## Selecting from crystals that contain barium by effective electron mass

Our task is to find, among 8 crystals that contain barium, a crystal with an effective electron mass of 0.423 mₑ, within 0.020 mₑ. Each candidate is calculated in turn with PBE+D4, using CP2K.

Before starting, we list the band gap of each candidate, which is known from earlier calculations.

```
candidate  structure  band gap (eV)
BaSr2Cl6         P-6            4.7
Ba6Bi2PN       P-6m2            0.3
Ba2H3NO6       P-62m            2.7
K5Ba2Sb3      I4/mmm            0.6
Ba6Bi2PN       P-3m1            0.3
BaInIO2         Cmcm            2.2
Ba2SrCl6       P-62m            4.5
K5BaSrSb3      I-4m2            0.5
```

For crystals that contain barium, earlier results suggest that the band gap and the effective electron mass tend to rise together: a larger band gap mostly comes with a larger effective electron mass. This helps us choose among the candidates.

We start with K5BaSrSb3, whose effective electron mass comes out as 0.158 mₑ. Since the value is too low, the search turns to a larger band gap, choosing K5Ba2Sb3 (0.6 eV). It gives 0.172 mₑ. As the last result is too low, we pick BaInIO2, whose band gap of 2.2 eV is larger, and find 0.357 mₑ. A linear estimate from the last two results places the target near a band gap of 2.8 eV. Among those left, Ba2H3NO6 comes closest with 2.7 eV, and the calculation gives 3.892 mₑ. So the search comes to an end without finding the crystal. If the guiding rule holds, its band gap ought to lie between 2.2 eV and 2.7 eV, and the results gathered so far agree with that, but no candidate we have not yet tried has a band gap in this range. The closest value we obtained was 0.357 mₑ, for BaInIO2.